**Minimum direct gap across crystals of space group R3m that contain selenium: looking for a match to the target**

Which of 9 crystals of space group R3m that contain selenium has a minimum direct gap of 0.335 eV, within 0.050 eV? The minimum direct gap was calculated with rev-vdW-DF2 in CP2K 2026.2, one candidate at a time. The geometries used here come from an earlier relaxation with PBE+D3(BJ), not with the method that produced the tabulated values. The table below gives the mean atomic mass of each candidate, which is known beforehand.

| candidate | mean atomic mass (u) |
|---|---|
| W4SeS7 | 86.6 |
| Ga2SeS | 62.6 |
| BiSb3Te3Se3 | 119.4 |
| InSe | 96.9 |
| ScSb3Te3Se3 | 103.0 |
| Bi3SbTe3Se3 | 136.8 |
| MoSe2 | 84.6 |
| GaSe | 74.3 |
| ZnSnSe2 | 85.5 |

Within crystals of space group R3m that contain selenium, the mean atomic mass and the minimum direct gap have mostly moved in opposite directions in earlier results: a higher mean atomic mass, a smaller minimum direct gap. That helps decide where to look. The first candidate is BiSb3Te3Se3, whose minimum direct gap comes out at 0.273 eV. The result lies below the target. We therefore moved to a lower mean atomic mass and tried ScSb3Te3Se3 (103.0 u), which gives 0.342 eV. That settles it. This crystal is the one looked for, after two runs in total.